Among 13 crystals of space group I-42m, we look for one with a formation energy of -0.62 eV/atom, within 0.10 eV/atom, calculating the formation energy with PBEsol in CP2K for one candidate at a time.

Each candidate's volume per atom is already available from earlier calculations, and we list these values here.

<table>
<tr><th>candidate</th><th>volume per atom (Å³)</th></tr>
<tr><td>Rb3NbS4</td><td>40.02</td></tr>
<tr><td>Rb3NbTe4</td><td>56.20</td></tr>
<tr><td>ZnGa2SnN4</td><td>12.63</td></tr>
<tr><td>Au3PTe4</td><td>29.92</td></tr>
<tr><td>Rb3NbSe4</td><td>45.49</td></tr>
<tr><td>NaLaHf2O6</td><td>13.00</td></tr>
<tr><td>Li3NbO8</td><td>10.61</td></tr>
<tr><td>LiAlCd2Se4</td><td>25.98</td></tr>
<tr><td>Zr3TiO8</td><td>10.95</td></tr>
<tr><td>NaLaSn2O6</td><td>13.32</td></tr>
<tr><td>Zr3TiS8</td><td>19.90</td></tr>
<tr><td>NaLaZr2O6</td><td>13.46</td></tr>
<tr><td>Rb3TaO8</td><td>16.83</td></tr>
</table>

Earlier results for crystals of space group I-42m show that those with a larger volume per atom mostly have a higher formation energy, and we use this to guide the choice among them.

The search starts with Rb3NbS4, which gives -1.18 eV/atom.

Being below the target, this calls for a candidate with a larger volume per atom. Rb3NbSe4, at 45.49 Å³, gives -0.96 eV/atom.

Following a straight line through the previous two results, the target lies at a volume per atom of about 53.94 Å³. We therefore take Rb3NbTe4, whose volume per atom of 56.20 Å³ is closest among the rest, and obtain -0.60 eV/atom.

This is within the tolerance of the target value, so this crystal is the one we were looking for, found after three runs.